We look for the pressure at which ZrTaNb4N6 (C2/m) has a volume per atom of 10.59 Å³, within 0.01 Å³. The runs use PBEsol in CP2K 2026.2. The search is limited to 0, 2.5, 5 and 7.5 GPa. Runs at other settings are not possible.

First run: 0 GPa, giving 10.84 Å³.

Because pressure lowers the volume per atom, a result that is too high calls for a move toward 5 GPa. That run gives 10.67 Å³.

From the last two runs, a straight line hits the target at roughly 7.4 GPa. At 7.5 GPa, the closest setting, the result is 10.60 Å³.

The result meets the tolerance. We stop here.

The table below lists all runs in the order they were made.

```
pressure (GPa),volume per atom (Å³)
0,10.84
5,10.67
7.5,10.60
```